The question here is at which thickness of a film with (001) faces the density of states near the Fermi level of CoCu (Pmmn) reaches 0.909 states/eV per atom, within 0.005 states/eV per atom. It is answered with PBEsol calculations in Quantum ESPRESSO. For this question the available runs cover 5, 10, 15 and 20.1 Å only.

The search begins at 20.1 Å, where the result is 0.899 states/eV per atom. The opening run sat at the end of the available range and fell short of the target. Only one direction is left to try, so 15 Å follows, with a result of 0.912 states/eV per atom. The value is close enough to the target of 0.909 states/eV per atom, which ends the search after two runs.